This search sought the pressure giving GaInSbAs (Pmm2) a volume per atom of 28.038 Å³, within 0.100 Å³. All runs used PBE with GPAW. Runs were possible only at 0, 1.5, 3, 4.5 and 6 GPa.

A first calculation at 0 GPa returned 29.711 Å³. The value so far was too high. Since pressure lowers the volume per atom, the next run used 3 GPa, which gave 28.104 Å³. The result fell inside the tolerance, so no further runs were made. The search took two runs.